We look for the biaxial strain in the (10-10) plane that brings the density of ScAlO3 (R32) to 3.91 g/cm³, with a tolerance of 0.01 g/cm³, using rigid-ion Morse calculations in LAMMPS 22 Jul 2025. The runs are restricted to -1.5, -0.75, 0, +0.75 and +1.5 %, and no other settings can be used.

Starting at -1.5 %, we obtain 4.01 g/cm³. The value so far is too high. Since stretching a crystal usually lowers its density, the next setting should be -0.75 %, which gives 3.98 g/cm³. A linear estimate from the last two runs puts the target at about +1.00 %. The nearest setting we can use is +0.75 %, giving 3.91 g/cm³. The run at +0.75 % gives 3.91 g/cm³, close enough to 3.91 g/cm³. The search is complete after three runs.